The task is to find the pressure at which Al6CuRu2 (C2/m) has a lattice parameter a of 8.87 Å, to within 0.01 Å. Calculations with PET-OMAD-S, performed in UPET, provide the answer. Only the settings 0, 2.5, 5 and 10 GPa can be used in the calculations.

We begin at 0 GPa and obtain 8.90 Å.

Because the current value is too high and pressure usually shortens the lattice parameters, the setting is moved accordingly. The run at 2.5 GPa gives 8.87 Å. This agrees with the target of 8.87 Å within the tolerance, which concludes the search after two runs.